Adjusting biaxial strain in the (0001) plane to reach a target strain normal to the plane in NiPdO2 (R-3m)

We want the biaxial strain in the (0001) plane at which NiPdO2 (R-3m) has a strain normal to the plane of −0.3 %, with a tolerance of 0.1 %. Each run is a PBEsol calculation in the unnamed code. Runs can be done at -1, -0.5, +0.5 and +1 %, and at no other setting.

The first run, at −1 %, gives 0.6 %. The next run uses −0.5 % and gives 0.3 %. This choice follows from two facts: the value so far is too high, and a crystal that is stretched in a plane usually gets thinner across it. The linear estimate from the last two runs is about +0.50 %. At +0.5 %, the nearest available setting, the result is −0.3 %. The result meets the target of −0.3 % within the tolerance. The search stops here.